A crystal with a bulk modulus of 51.6 GPa, within a tolerance of 8.0 GPa, is sought among 10 crystals that contain boron. Calculations are performed one crystal at a time, with MACE-MPA-0 in MACE. Values of volume per atom from earlier calculations are given for all candidates in the following table.

| candidate | structure | volume per atom (Å³) |
|---|---|---|
| PtRh5B6 | R32 | 10.313 |
| AlBPN | P3m1 | 11.735 |
| MnFe7B4 | Cmm2 | 8.953 |
| Ga4BSb2As3 | R3m | 23.722 |
| VCrB4 | Immm | 7.619 |
| TiFe3B4 | Pm | 8.435 |
| MnB2 | P6/mmm | 7.145 |
| Ti2MnB6 | R-3m | 8.150 |
| Na3Al2AgB2S8 | C2 | 19.555 |
| B6Sb | R-3m | 10.600 |

The choice of candidates is guided by earlier results for crystals that contain boron, in which a larger volume per atom mostly goes with a lower bulk modulus.

MnB2 was calculated first and yielded 247.3 GPa. Since the value was above the target, Na3Al2AgB2S8 was tried next, with a larger volume per atom of 19.555 Å³. The result was 51.9 GPa. The value falls within the tolerance, so the search was stopped at this crystal.